The question is at which pressure the density of states near the Fermi level of SnBi2P2I2 (R3m) reaches 0.549 states/eV per atom, within 0.005 states/eV per atom. I approached it with rev-vdW-DF2 calculations in VASP. The geometries used here come from an earlier relaxation with PBE+D3(BJ). Please keep in mind that only 0, 1.5, 3 and 6 GPa can be computed. Intermediate settings are not accessible.

At 0 GPa, the calculation gives 0.583 states/eV per atom.
With the first run at the end of the available range giving a value that is too high, all remaining settings lie on one side of it. Of these, 1.5 GPa is tried next and gives 0.548 states/eV per atom.
With the result inside the tolerance, the search stops at this point.